Question: at which share of In replaced by Al does the bulk modulus of YSc2In2N5 (C2/m) reach 173 GPa, within 2 GPa? Calculations with SevenNet-0 in SevenNet 0.13.0 are used to answer it. Only the settings 25, 50, 75 and 100 % are accessible to the calculations.

The search starts at 100 %, which gives 207 GPa. The first run used the outermost setting and gave a value that is too high. Only settings on one side remain, so the next run uses 75 %. It gives 196 GPa. A straight line through the last two runs reaches the target at about 23 %. The nearest available setting is 25 %, which gives 172 GPa. The value is within the tolerance. The search ends.

For reference, the runs described above are listed below in order of execution.

```
share replaced (%)	bulk modulus (GPa)
100	207
75	196
25	172
```